## Finding a crystal with a given density of states near the Fermi level among crystals that contain tungsten

Among 11 crystals that contain tungsten, the one with a density of states near the Fermi level of 0.639 states/eV per atom is to be found, to within 0.008 states/eV per atom. The candidates are calculated one at a time in VASP with optB88-vdW. The structures were not relaxed in these calculations. They had already been relaxed with PBE+D3(BJ).

For all candidates, the mean atomic mass is known in advance. It is given in the table below.

```json
[
  {"candidate": "NbWS4", "structure": "Pm", "mean atomic mass (u)": 67},
  {"candidate": "VWSe2S2", "structure": "P-6m2", "mean atomic mass (u)": 76},
  {"candidate": "NbWSe2S2", "structure": "P-6m2", "mean atomic mass (u)": 83},
  {"candidate": "WPI", "structure": "P-6m2", "mean atomic mass (u)": 114},
  {"candidate": "NbWTe2S2", "structure": "P3m1", "mean atomic mass (u)": 99},
  {"candidate": "VWSeS3", "structure": "P3m1", "mean atomic mass (u)": 68},
  {"candidate": "ReWSeS3", "structure": "P3m1", "mean atomic mass (u)": 91},
  {"candidate": "WAsBr", "structure": "P-6m2", "mean atomic mass (u)": 113},
  {"candidate": "TaWTeS3", "structure": "P3m1", "mean atomic mass (u)": 98},
  {"candidate": "ReWSe2S2", "structure": "P-6m2", "mean atomic mass (u)": 99},
  {"candidate": "TaWSe2S2", "structure": "P-6m2", "mean atomic mass (u)": 98}
]
```

In earlier results for crystals that contain tungsten, crystals with a higher mean atomic mass mostly showed a higher density of states near the Fermi level. Candidates are therefore picked with this trend in mind.

1. The calculation is first made for ReWSeS3, giving 0.485 states/eV per atom.
2. A higher mean atomic mass should bring the value up, so WAsBr is chosen, with 113 u. Its result is 0.754 states/eV per atom.
3. The value is too high. The next candidate is therefore TaWTeS3, whose mean atomic mass of 98 u is lower, and 0.435 states/eV per atom is found for it.
4. This result is too low, so a crystal with a higher mean atomic mass is chosen next: NbWTe2S2, whose mean atomic mass is 99 u. It gives 0.639 states/eV per atom.

The target, 0.639 states/eV per atom, is met within the tolerance, so the search ends with this crystal after four runs.